For GaInAs2 (P3m1), the aim is to find the thickness of a film with (11-20) faces at which the ionisation energy becomes 5.12 eV, within 0.02 eV. This was done with PBE, using GPAW. Keep in mind that we can run it at 4.2, 6.3, 8.4 and 10.5 Å, and at no other setting.

The first run was at 4.2 Å, with a result of 5.42 eV.
Next comes 6.3 Å, with a result of 5.23 eV. The reason for this choice is that the first run, at an end of the available settings, gave a value that was too high, which leaves only one side open.
That step went the right way but not far enough, so the next run was at 8.4 Å, further on. It gave 5.12 eV.
That meets the target within the tolerance, so there was no need to go further. In all, the search used three runs.